We look for the pressure that brings the lattice parameter b of InNi2Sb (P2_1) to 4.9709 Å, with a tolerance of 0.0080 Å. The calculations use PBEsol as implemented in VASP. The calculations are limited to a fixed set of settings, namely 0, 3, 6, 9 and 12 GPa.

Our first run is at 3 GPa and gives 5.0488 Å.
It is well established that pressure usually shortens the lattice parameters. With the current value too high, the sensible next choice is 6 GPa, and it yields 5.0064 Å.
A straight line through the last two runs reaches the target at about 8.5 GPa. The nearest available setting is 9 GPa, which gives 4.9675 Å.
Since this lies within the tolerance, no further runs are needed.